Runs with PET-OMAD-S in UPET 0.3.1 were used to locate the biaxial strain in the (010) plane at which the volume per atom of SiGe7 (Cm) equals 22.35 Å³ to within 0.06 Å³. Calculations can only be done at -2, -1, 0, +1 and +2 %.

A first calculation at +2 % returns 23.04 Å³. So far the value is too high. The next setting follows from the fact that stretching a crystal usually gives it more volume, which points to 0 %. Its result is 22.35 Å³. With this result inside the tolerance, the search is complete after two runs.